Task: among 10 crystals that contain vanadium, find one with an elastic constant C11 of 195.1 GPa ± 10.0 GPa. Candidates are calculated one by one with SevenNet-0 in SevenNet 0.13.0. The table below lists the volume per atom for each candidate, as obtained in earlier calculations.

```
candidate             volume per atom (Å³)
Ti3VC4 (Pm-3m)                         9.9
VFeBi (half-Heusler)                  17.6
V4FeS8 (F-43m)                        17.0
HfV3CN3 (P4mm)                         9.8
Na2V3Cl8 (R-3m)                       24.1
Ba3V2O7 (I4/mmm)                      14.7
Hf2Ti2VN5 (R3m)                       10.4
Sm2NbVO8 (I-4)                        13.2
TiTaVN3 (P-6)                         10.8
V2Ni (antifluorite)                   14.3
```

Previous results show that, for crystals that contain vanadium, the volumes per atom and elastic constants C11 mostly move in opposite directions: a larger volume per atom goes with a lower elastic constant C11. The choice was made accordingly.

1. TiTaVN3 is calculated first: 334.5 GPa.
2. Above target, hence a candidate with a larger volume per atom: Ba3V2O7 (volume per atom 14.7 Å³) gives 146.6 GPa.
3. A straight line through the last two results puts the target at a volume per atom of about 13.7 Å³. Of those left, Sm2NbVO8 comes nearest (13.2 Å³) and gives 192.4 GPa.

With this result the search ends, since this crystal is the one being looked for.